**The minimum direct gap of HfSi2GeO8 (Imm2) as the biaxial strain in the (001) plane is varied**

We want to know the biaxial strain in the (001) plane for which the minimum direct gap of HfSi2GeO8 (Imm2) comes to 2.747 eV within 0.009 eV. Calculations with PBEsol, carried out in VASP, will tell us. Only -2, -1, 0, +1 and +2 % are available as settings for the runs, and any answer must be chosen from among them.

Our first run is at 0 %, and it comes out at 2.767 eV. That is above the target, but one point is not enough to know in which direction to move. A second run at +1 % gives 2.723 eV. No available setting meets the target of 2.747 eV. It lies between the results for the neighbouring settings 0 % and +1 %, yet both miss it by more than the tolerance allows. Of these, 0 % comes closest with 2.767 eV, while linear interpolation between them places the target at roughly +0.5 %.